Protocol: finding a chosen volume per atom within a set of crystals that contain vanadium

Target: a volume per atom of 6.21 Å³, within 0.20 Å³, among 10 crystals that contain vanadium. Method: PBE in VASP, one candidate per run. For every candidate, the mean atomic mass is known in advance:

| candidate | structure | mean atomic mass (u) |
|---|---|---|
| Li2VInO4 | P2/m | 30.45 |
| VH2 | fluorite | 17.65 |
| VWSi | I4mm | 87.62 |
| TaNb2VO8 | P-1 | 45.47 |
| VMn3N | Pm-3m | 45.95 |
| VAl5 | R-3c | 30.98 |
| Nb4V2Si5 | Ibam | 55.81 |
| Sc2VCrC4 | Pmmn | 30.11 |
| La2VAlO6 | P4/mmm | 45.17 |
| VCrNi3Sb4 | P6_3/mmc | 85.12 |

For crystals that contain vanadium, earlier results suggest that the mean atomic mass and the volume per atom mostly rise together. Candidates with a higher mean atomic mass are therefore expected to have a larger volume per atom.

VCrNi3Sb4 is calculated first, and its volume per atom is 17.46 Å³. Because the last result exceeds the target, VH2 is taken next for its lower mean atomic mass of 17.65 u. Its result is 6.22 Å³. That is within the tolerance, so this is the crystal the search was meant to find.